## Crystals of three elements: a search by Young's modulus

In this exercise I search 12 crystals of three elements for a Young's modulus of 135.7 GPa, within 8.0 GPa, calculating one candidate at a time with PBEsol+U in VASP 6.6.1.

The table below lists the volume per atom of each candidate, taken from earlier calculations.

| candidate | structure | volume per atom (Å³) |
|---|---|---|
| CrPbO3 | cubic perovskite | 11.40 |
| ScNiBi | half-Heusler | 19.09 |
| PbTiO3 | cubic perovskite | 12.30 |
| FePI | Pmn2_1 | 17.49 |
| Zn2TeSe | P3m1 | 24.43 |
| FeAsI | Pmn2_1 | 18.98 |
| TiSiO4 | I-4m2 | 10.26 |
| ScNiSb | half-Heusler | 17.93 |
| FeSbI | Pmn2_1 | 21.52 |
| GeSnO4 | Cmmm | 10.90 |
| CuAgSe | Cmcm | 19.15 |
| HgZnTe2 | P-4m2 | 30.91 |

Among crystals of three elements, earlier results show that a larger volume per atom mostly comes with a lower Young's modulus. So I use the volume per atom to decide which candidate to try.

I start with CrPbO3. The calculation gives 155.9 GPa. The result is above the target. I therefore choose PbTiO3, with a larger volume per atom of 12.30 Å³, and get 252.3 GPa. With PbTiO3 I am further from the target than before, against the rule of thumb. Volume per atom is not all that matters here, and I keep searching. I need a lower value, so I go to a crystal with a larger volume per atom. For FeSbI, with 21.52 Å³, I get 133.0 GPa. This is the crystal I was after, which ends the search.